We want the strain along [100] under uniaxial stress at which HfTi2WO8 (Pm) has a mean nearest-neighbour distance of 2.0006 Å, give or take 0.0007 Å. The runs below use SevenNet-0 in SevenNet 0.13.0. The choice is limited to -4.5, -3, -1.5 and 0 %, so any answer has to be one of those.

The run at -4.5 % is the starting point, and it yields 1.9950 Å. The value so far is too low. Since stretching a crystal usually moves its atoms apart, the next setting to try is -3 %, and that gives 1.9985 Å. Drawing a straight line through the last two points puts the target near -2.1 %. The closest setting I can use is -1.5 %, and it gives 2.0018 Å. No setting hits the target. The neighbouring settings -3 % and -1.5 % give results on either side of 2.0006 Å, but neither is within the tolerance. The closer one is -1.5 %, with 2.0018 Å. A straight line between the two results reaches 2.0006 Å at about -2.0 %.